**Crystals that contain magnesium: selection by bulk modulus**

Target: a bulk modulus of 131.47 GPa, within 4.00 GPa, among 11 crystals that contain magnesium. Each candidate is calculated separately with WC in SIESTA 5.4.2. Table: formation energy of the candidates, from earlier calculations.

| candidate | structure | formation energy (eV/atom) |
|---|---|---|
| MgHgTe2 | P3m1 | −0.48 |
| Mg2ZnCdSe4 | P-42m | −0.92 |
| MgPbN2 | R-3m | −0.03 |
| Mg3ZnO4 | R-3m | −2.63 |
| Mg3BN3 | P4/mmm | −1.04 |
| MgZn2CdSe4 | P-42m | −0.75 |
| MgCdSi2As4 | I-4 | −0.20 |
| MgHgPb2As4 | I-4 | 0.00 |
| MgZn2CdO4 | I-42m | −1.67 |
| MgZnO2 | Pmn2_1 | −2.14 |
| MgZnCd2O4 | P-4m2 | −1.58 |

For crystals that contain magnesium, earlier results indicate that the bulk modulus is mostly lower when the formation energy is higher. This is used to select candidates.

First, MgZnCd2O4 is calculated, giving 116.68 GPa. This is too low, so a crystal with a lower formation energy is next: MgZn2CdO4, with a formation energy of −1.67 eV/atom. It gives 131.44 GPa. With a deviation from 131.47 GPa inside the tolerance, this crystal is the one sought.